Setting the biaxial strain in the (100) plane for a target volume per atom in Ba2TaGaO6 (P4/mmm)

Calculations with PBEsol in VASP are used to find the biaxial strain in the (100) plane at which the volume per atom of Ba2TaGaO6 (P4/mmm) comes to 13.016 Å³, within 0.030 Å³. The available runs cover -1.2, 0, +1.2 and +2.4 % and nothing in between.

We start at 0 % and obtain 13.245 Å³. So far the result is too high, and stretching a crystal usually gives it more volume. That points the search toward −1.2 %, where the value becomes 13.029 Å³. This result falls inside the tolerance, and the search stops here.